# Finding the biaxial strain in the (001) plane at which Cu3Au (Cu3Au type) reaches a given minimum optical phonon frequency

At what biaxial strain in the (001) plane does the minimum optical phonon frequency of Cu3Au (Cu3Au type) reach 100.2 cm⁻¹, to within 1.0 cm⁻¹? We answer this with calculations using PBEsol in VASP 6.6.1. We are restricted to the settings 0, +1.2, +2.4 and +3.6 %, and no other runs can be performed.

Starting at 0 %, we find 126.3 cm⁻¹. The first run sat at the very edge of the available settings, and its value came out too high. That leaves only one direction in which to move, so the next run uses +1.2 %. The result is 118.8 cm⁻¹. If the last two results are joined by a straight line, the target falls at about +4.2 %. We calculate at +3.6 %, the available setting nearest to it, and get 100.2 cm⁻¹. The result lies within the tolerance, and the search for 100.2 cm⁻¹ is complete after three runs.